Films that contain barium screened for a given band gap

Sought is a crystal among 13 films that contain barium whose band gap is 3.798 eV (within 0.200 eV). Candidates are calculated one after the other with PBEsol, using VASP 6.6.1. For reference, mean nearest-neighbour distance is listed below for all candidates, taken from calculations made earlier.

```
candidate         crystal structure                     film  mean nearest-neighbour distance (Å)
Ba4NaMg7(10-10)                   –  11 Å, Na at the surface                               3.3195
BaMn2P2(101)                 I4/mmm                    7.2 Å                               2.4192
BaMgC2O6(11-20)                R-3m                   10.1 Å                               1.4987
BaSrHgAs2(11-20)               P3m1                    4.6 Å                               2.7910
Ba3In2O6(101)                I4/mmm                    8.2 Å                               2.2340
BaGeO3(001)              P2_12_12_1                   12.8 Å                               1.9227
BaIn2SiGe(100)                 I4mm                    4.6 Å                               2.8176
Ba2S3(110)                   I4_1md                    6.2 Å                               2.6364
Ba2CuO3(100)                   Immm                    7.6 Å                               2.1208
BaSrHfTiO6(100)                 I-4                   11.4 Å                               2.0556
BaHg(110)                 CsCl type                   14.4 Å                               3.4545
BaSeO3(100)                  P2_1/m                    8.9 Å                               1.9030
BaNiS2(100)                  P4/nmm                    4.3 Å                               2.3842
```

Among films that contain barium, a larger mean nearest-neighbour distance has mostly been found together with a smaller band gap in earlier results. The choice of the next candidate was guided by this. The first candidate is BaMn2P2(101), for which 0.000 eV is obtained. Since the value is too low, a smaller mean nearest-neighbour distance is looked for. BaMgC2O6(11-20) (1.4987 Å) is chosen and gives 3.778 eV. The target of 3.798 eV is met within the tolerance, so this crystal is the one that was looked for.